We want to find the biaxial strain in the (0001) plane at which the strain normal to the plane of GaBP2 (R3m) reaches 0.3 %, within 0.1 %. To answer this, we run PBE+D4 calculations in CP2K. Only the following settings can be computed: -2, -1, +1 and +2 %.

We start with +1 % and obtain -0.3 %.

We know that a crystal that is stretched in a plane usually gets thinner across it. With the current value too low, this points to -2 % as the next setting, and the run there gives 0.7 %.

Fitting a straight line to the last two points, we expect the target at roughly -0.8 %. The closest available choice, -1 %, yields 0.3 %.

That lies close enough to the target of 0.3 %, and the search is complete after three runs.